The strain along [110] under uniaxial stress at which the mean nearest-neighbour distance of Ba2TiSnO6 (P4mm) equals 2.126 Å, to within 0.001 Å, is found by calculations in UPET with PET-MAD-S 1.6+D3(BJ). Runs can be carried out at -1.5, 0, +1.5 and +3 % and at no other setting.

The first run, at 0 %, gives 2.132 Å. The current result is too high. It is known that stretching a crystal usually moves its atoms apart. The search therefore moves to -1.5 %, which yields 2.126 Å. This meets the target 2.126 Å within the tolerance. The search ends, having taken two runs.